# Reaching a target mean nearest-neighbour distance in GaIn3P4 (P-4m2) by adjusting the biaxial strain in the (001) plane

For GaIn3P4 (P-4m2), the aim is a mean nearest-neighbour distance of 2.5148 Å, within 0.0010 Å. The biaxial strain in the (001) plane is varied, and each setting is calculated with GFN1-xTB in tblite. The accessible settings are limited to -1.6, -0.8, 0 and +0.8 %.

Starting at 0 %, the calculation returns 2.5225 Å. So far the value is too high. The relevant fact is that stretching a crystal usually moves its atoms apart. Accordingly, -1.6 % is tried next. Its result is 2.5116 Å. A straight line through the last two runs reaches the target at about -1.13 %. The nearest available setting is -0.8 %, which gives 2.5170 Å. The neighbouring settings -1.6 % and -0.8 % bracket the target of 2.5148 Å. Neither result lies within the tolerance. The closer of the two is -0.8 %, with 2.5170 Å. A straight line between the two results reaches the target at about -1.13 %.